At which biaxial strain in the (100) plane does the minimum direct gap of HfSnO4 (Cmmm) reach 1.76 eV, within 0.01 eV? You answer this with AM05 calculations in SIESTA 5.4.2. Only the settings -0.8, 0, +0.8 and +1.6 % are available for runs.

The search begins at 0 %, which gives 1.93 eV. Too high, and with only one point you cannot tell the direction. The next run, at +1.6 %, gives 1.76 eV. The run at +1.6 % gives 1.76 eV, close enough to 1.76 eV. You stop here after two runs.